We want a volume per atom of 21.5 Å³ for ZnSe (zinc blende), within 0.2 Å³. The setting to change is the share of Se replaced by S. All runs are PBEsol calculations in VASP. Only a fixed set of settings can be used. These are 0, 25, 50, 75 and 100 %.

The first run, at 75 %, gives 20.0 Å³. The result is too low, and one run cannot tell us which way to move. At 50 % we get 20.8 Å³. The linear estimate from the last two runs is about 28 %. The closest setting we can use is 25 %. There the result is 21.6 Å³. This meets the target. The search is over after three runs.

All runs described above are listed here in order.

```
share replaced (%)  volume per atom (Å³)
75                                  20.0
50                                  20.8
25                                  21.6
```